## Search for the share of As replaced by P that gives GaInAs2 (Amm2) the wanted band gap

Here the question is at what share of As replaced by P the band gap of GaInAs2 (Amm2) comes to 1.13 eV within 0.06 eV, and it is answered by r2SCAN calculations run in VASP. Runs are restricted to 0, 12.5, 62.5, 87.5 and 100 %.

The first run, at 62.5 %, gives 0.99 eV. This is below the target, and since a single run does not show which direction to take, a second run follows at 87.5 %, giving 1.31 eV. Between the adjacent settings 62.5 % and 87.5 % the results enclose 1.13 eV without either lying within the tolerance. A linear estimate between them gives about 73 %. The closest of the computed results is 0.99 eV, obtained for 62.5 %.